The aim is to determine the biaxial strain in the (001) plane for which ZnH6C2 (P2_1/c) attains a volume per atom of 9.561 Å³, within a tolerance of 0.020 Å³. The calculations are carried out in the unnamed code with rVV10. Calculations are available only at the following settings: -2, -1, 0, +1 and +2 %.

The first run, at 0 %, gives 9.625 Å³. So far the result is too high. It is known that stretching a crystal usually gives it more volume. The search therefore moves to -2 %, which yields 9.487 Å³. From the last two runs, a linear estimate puts the target at about -0.9 %. Of the settings available, -1 % lies closest, and there the result is 9.527 Å³. No available setting meets the tolerance. The target of 9.561 Å³ lies between the results for the neighbouring settings -1 % and 0 %, but neither is close enough. The closer of the two is -1 %, with 9.527 Å³. Linear interpolation between the two results reaches the target at about -0.7 %.